## Target work function among films that contain silicon

The search covers 11 films that contain silicon. Work function is calculated successively with PBEsol in SIESTA until a value within 0.08 eV of 5.74 eV is found. Values of the mean nearest-neighbour distance, known from earlier calculations, are:

```
candidate        crystal structure                     film  mean nearest-neighbour distance (Å)
Pt2SiSn(100)                Pmn2_1                    3.6 Å                               2.4564
PdPtSi(100)                  I-4m2                   10.1 Å                               2.4194
TiSi(100)                     Pnma                    9.7 Å                               2.4484
BaSi2(11-20)             CdI2 type                    6.1 Å                               2.7549
TiSi2(001)                    Cmcm                    8.9 Å                               2.4764
SrCdSi3(100)                  I4mm                    9.3 Å                               2.6283
CoNiSiGe(110)               Pmc2_1                    8.4 Å                               2.2629
CoNiSi4(100)                  C2/m                   12.3 Å                               2.2916
SiC(10-10)               NiAs type                    4.9 Å                               1.9810
HfTiNi2Si4(001)                  –  10 Å, Hf at the surface                               2.3540
NiPtSi2(110)                  P4mm                    9.2 Å                               2.3512
```

The choice of the next candidate follows a trend seen in earlier results for films that contain silicon: a larger mean nearest-neighbour distance mostly comes with a smaller work function.

The first candidate is TiSi2(001). Its work function is 4.39 eV. The value is too low. CoNiSiGe(110), whose mean nearest-neighbour distance is smaller at 2.2629 Å, is calculated next and gives 4.45 eV. The result falls short of the target. The next choice, SiC(10-10), has a smaller mean nearest-neighbour distance of 1.9810 Å and gives 5.78 eV. The crystal sought has been found, after three runs.